ZnCdHgTe3 (Imm2): solving for the thickness of a film with (010) faces at a wanted band gap

For ZnCdHgTe3 (Imm2), I searched for the thickness of a film with (010) faces that gives a band gap of 1.229 eV within 0.040 eV, using PBE in CP2K. There are no runs outside 4.6, 6.9, 9.2 and 11.4 Å, so intermediate settings cannot be checked.

The initial calculation at 4.6 Å gives 1.868 eV.

Result of the first run is too high, and it was taken at the outermost setting. The search therefore continues on the only side left, with 6.9 Å, giving 1.343 eV.

The change was in the right direction but too small. A run at 11.4 Å gives 1.071 eV.

Between 6.9 Å and 11.4 Å the value crosses the target, so 9.2 Å comes next. It gives 1.249 eV.

The target was 1.229 eV, and this result is within the tolerance, which ends the search.